### Which of the films that contain mercury has the electron affinity I need

Which of these 12 films that contain mercury has an electron affinity of 4.4 eV, within 0.1 eV? I calculated the electron affinity with PBE in Quantum ESPRESSO, one candidate at a time. The table below gives the band gap of each candidate, taken from earlier calculations.

```
candidate,crystal structure,film,band gap (eV)
HgZnTe2(11-20),R3m,9.1 Å,1.0
Hg3TeSe2(010),Imm2,13.6 Å,0.2
ZnHgS2(11-20),R3m,8.1 Å,1.3
HgCdSe2(11-20),P3m1,4.4 Å,1.7
Cu2HgI4(101),I-42m,16.7 Å,0.8
Cd2HgTe2Se(100),I-4m2,6.9 Å,1.0
ZnHg2Se2S(010),Cm,8.5 Å,0.9
Cd2HgSeS2(11-20),P3m1,6.4 Å,1.3
CdHg4Se5(100),I-4m2,6.6 Å,0.7
Zn3HgS4(010),Cm,7.9 Å,1.9
Hg2TeSe(11-20),P3m1,9.1 Å,0.7
Mg2Zn2HgTe5(11-20),R3m,9.1 Å,1.5
```

For films that contain mercury, earlier results point to a pattern: a larger band gap usually comes with a smaller electron affinity. That is what I went by here. The first candidate is CdHg4Se5(100), and its electron affinity comes out as 4.7 eV. Too high. I moved to HgZnTe2(11-20), whose band gap is larger at 1.0 eV, and got 4.1 eV. By a straight line through the two latest results, the target lies near a band gap of 0.8 eV. So next is Cu2HgI4(101), at 0.8 eV: 4.5 eV. That is close enough to 4.4 eV, so the search ends with this crystal.